We have 16 crystals of space group Pmmm and want the one whose maximum zone-centre phonon frequency without LO shift is 296 cm⁻¹, within 20 cm⁻¹. Each candidate gets its own PET-OMat-S calculation in UPET, one after another.

From earlier calculations we already know the volume per atom of each candidate, which is listed here:

| candidate | volume per atom (Å³) |
|---|---|
| Mg2Co3Ni3C2 | 10.85 |
| Al2Ni3Pt3 | 13.21 |
| HfTi2TaO8 | 11.62 |
| Fe2Ni4PdIr | 12.22 |
| Cr3FeC4 | 8.39 |
| FeCoPdRh | 13.29 |
| FePd2Pt | 14.16 |
| Cd2Hg2Te3Se | 27.77 |
| MgSnS2 | 21.61 |
| Hf2TiVO8 | 11.62 |
| CoNiMo2 | 13.01 |
| Ti2AlGa | 15.97 |
| MnFe3Ni2Pt2 | 12.82 |
| CoNi8Ru3 | 11.67 |
| Ti2ZnSi | 14.97 |
| TaIrO4 | 11.54 |

Earlier results for crystals of space group Pmmm show that a larger volume per atom mostly goes with a lower maximum zone-centre phonon frequency without LO shift, and we use that to pick the next candidate. The first calculation is for Hf2TiVO8, and the result is 782 cm⁻¹. The value lies above the target. A crystal with a larger volume per atom should help, so MgSnS2 (21.61 Å³) is next, giving 304 cm⁻¹. So this is the crystal we were looking for.